Calculations with PBE in Quantum ESPRESSO were used to locate the biaxial strain in the (001) plane at which the in-plane stress of NaLiC2 (C2/c) came to 0.8 GPa, within 0.1 GPa. Only the settings -1.5, -0.75, +0.75 and +1.5 % were available for the calculations.

The search began at −0.75 %, which gave −0.4 GPa. It is known that more stretching needs more tensile stress. As the current value was too low, +1.5 % was tried next and yielded 0.8 GPa. The target of 0.8 GPa was thus met within the tolerance, and no further runs were made.